A chosen transverse strain for TiCo2 (P6_3/mmc), reached by varying the strain along [0001] under uniaxial stress

At which strain along [0001] under uniaxial stress does the transverse strain of TiCo2 (P6_3/mmc) reach 0.584 %, within 0.050 %? Calculations with PBEsol in the unnamed code should answer this. Only a fixed set of settings can be run here: -2, -1, +1 and +2 %.

We start at +1 % and get -0.252 %. We are too low at the moment. Since a crystal that is stretched in one direction usually shrinks across it, -1 % is the sensible next step. It comes out at 0.272 %.

The linear estimate from the last two runs is about -2.2 %. The closest available setting is -2 %, and it gives 0.566 %. That is within the tolerance, so the search stops here.